## Searching crystals of three elements for a target transverse speed of sound

Among 13 crystals of three elements, we seek one with a transverse speed of sound of 2.22 km/s, allowing a deviation of 0.10 km/s. Each candidate is calculated separately with PBEsol, using VASP. Earlier calculations give the mean nearest-neighbour distance of each candidate, and these values are listed in the following table.

| candidate | mean nearest-neighbour distance (Å) |
|---|---|
| VInO4 (Cmcm) | 1.78 |
| CaPbTe2 (P4/mmm) | 3.19 |
| VMoC2 (P-3m1) | 2.13 |
| AlWC2 (P-6m2) | 2.02 |
| NaLi7Se4 (P-43m) | 2.60 |
| VWSi4 (Cmmm) | 2.57 |
| AlGa3Se6 (R3) | 2.52 |
| ZrHfN2 (R-3m) | 2.25 |
| MnIrSb (half-Heusler) | 2.61 |
| SnSiO4 (Cmmm) | 1.84 |
| HgCdTe2 (P3m1) | 2.82 |
| MgZnSe2 (P6_3mc) | 2.47 |
| LaAgPb2 (P4/nmm) | 3.13 |

For crystals of three elements, earlier results show that the mean nearest-neighbour distance and the transverse speed of sound mostly move in opposite directions, with a larger mean nearest-neighbour distance usually meaning a lower transverse speed of sound. This pattern guided which candidates were tried.

Calculating CaPbTe2 first yields a transverse speed of sound of 1.92 km/s. The result is too low. A crystal with a smaller mean nearest-neighbour distance is chosen next, namely LaAgPb2, with 3.13 Å, and the calculation gives 1.59 km/s. Contrary to the rule of thumb, LaAgPb2 took the value further from the target. The mean nearest-neighbour distance evidently does not decide the outcome by itself, and the search goes on. Being below the target, this calls for a smaller mean nearest-neighbour distance. The next candidate is therefore HgCdTe2, whose mean nearest-neighbour distance of 2.82 Å leads to 1.40 km/s. The result for HgCdTe2 moved away from the target, against the rule of thumb, which shows that the mean nearest-neighbour distance is not all that matters. The search continues from here. Since the value lies below the target, the search moves to a smaller mean nearest-neighbour distance and takes AlGa3Se6 (2.52 Å), which yields 2.08 km/s. The last two results, joined by a straight line, point to a mean nearest-neighbour distance of about 2.46 Å. Since MgZnSe2 comes nearest among those left, with 2.47 Å, it is calculated next and gives 2.17 km/s. That result matches the target of 2.22 km/s, so this crystal is the one that was sought.